Here the goal is a mean nearest-neighbour distance of 2.688 Å for AlAu2 (I4/mmm), within 0.004 Å, and the setting to vary is pressure. All runs use PBEsol in SIESTA 5.4.2. Runs were only possible at 0, 4, 8, 12 and 16 GPa, so the answer is limited to those points.

I began at 0 GPa and got 2.732 Å.
Here the physics helps: pressure usually brings the atoms closer together. With the current value too high, the search moves to 8 GPa, giving 2.689 Å.
Close enough: the result is within tolerance, and two runs were needed in total.